**Search over biaxial strain in the (0001) plane for a wanted band gap in GeTe (R3m)**

Runs with PBE in GPAW are to find the biaxial strain in the (0001) plane at which the band gap of GeTe (R3m) is 0.699 eV, within 0.020 eV. Choice of setting is restricted to -2.4, -1.2, 0, +1.2 and +2.4 %.

First run at 0 %: 0.553 eV.

The value is below target. One run does not show which way to go, so +2.4 % is tried next, giving 0.688 eV. That meets the target of 0.699 eV within tolerance after two runs. Search complete.